For Ga2O3 (C2/m), we search for the biaxial strain in the (010) plane that brings the minimum direct gap to 1.932 eV. A result within 0.030 eV counts as a match. The method is vdW-DF-cx, and the program is SIESTA. Only the following settings are possible for the runs: -1.5, 0, +1.5 and +3 %.

The first run is at 0 %. It gives 1.993 eV. This is too high. One run does not show which way to go. So we make a second run at -1.5 %. It gives 2.098 eV. A straight line through the last two runs reaches the target at about +0.9 %. The nearest setting we can use is +1.5 %. It gives 1.853 eV. The settings 0 % and +1.5 % are neighbours. The target of 1.932 eV lies between their results. Neither result is within the tolerance. The closest one is 0 %, with 1.993 eV. A straight line between the two results reaches the target at about +0.7 %.